This search looks among 9 crystals of four elements for an effective hole mass of 0.714 mₑ within 0.030 mₑ. Candidates are taken one by one, and each is calculated with vdW-DF-C09 in SIESTA 5.4.2. From earlier calculations we already know the band gap of every candidate, as the following table shows.

```
candidate           band gap (eV)
Ge2Bi2Te4S (R3m)             0.41
LiSbSO (R3m)                 1.47
Ge2As2Te4S (R3m)             0.31
HfCdMoO6 (P312)              2.03
BaNa2SiSe4 (I-42m)           2.44
Al7InAs3P5 (Cm)              1.41
ScAlBi2O6 (R3)               1.71
BaNa2SiS4 (I-42m)            2.91
Ge2Sb2Te4S (R3m)             0.32
```

Among crystals of four elements, a larger band gap has mostly gone with a larger effective hole mass in earlier results. This guides which candidate to try next.

Starting with Al7InAs3P5, we obtain 0.302 mₑ. The result lies below the target, so we pick BaNa2SiSe4, whose band gap of 2.44 eV is larger. Its result is 0.983 mₑ. From a straight line through the two most recent results, the target corresponds to a band gap of about 2.03 eV. The closest remaining crystal is HfCdMoO6 (2.03 eV), with a result of 1.141 mₑ. The result for HfCdMoO6 moved away from the target, against the rule of thumb, so the band gap is not the only factor. We continue the search. Since the result is above the target, the next candidate should have a smaller band gap. We choose LiSbSO (1.47 eV), which gives 0.707 mₑ. With this result inside the tolerance, the search stops here, after four runs.